We looked for the biaxial strain in the (001) plane at which the band gap of SiGeO4 (C2) comes to 4.08 eV, allowing a tolerance of 0.01 eV. Each run used PBE in GPAW. Calculations are available only at the following settings: 0, +1.5, +3 and +4.5 %.

The first run, at 0 %, gives 4.33 eV. The first run sat at one end of the available settings and its value came out too high. That leaves only the settings on one side, so the next run uses +3 %, which gives 4.18 eV. A straight-line estimate through the last two runs lands at about +5.0 %. Since +4.5 % is the nearest available setting, that was run next, giving 4.08 eV. The run at +4.5 % gives 4.08 eV, which lies within tolerance of the target, so the search stops after three runs.